## The pressure at which SrSiO3 (cubic perovskite) reaches the wanted lattice parameter a

We looked for the pressure that brings the lattice parameter a of SrSiO3 (cubic perovskite) to 3.585 Å, with a tolerance of 0.003 Å, using HSE06 in VASP 6.6.1. Only the settings 0, 5, 10 and 15 GPa were possible for the runs.

At 0 GPa, the result is 3.653 Å. Since pressure usually shortens the lattice parameters and our value was too high, it made sense to try 10 GPa next. That run gave 3.604 Å.

Following a straight line through the two latest points, the target should be at roughly 13.9 GPa. At 15 GPa, the closest setting available, we get 3.583 Å. That is within the tolerance, so the search stops here.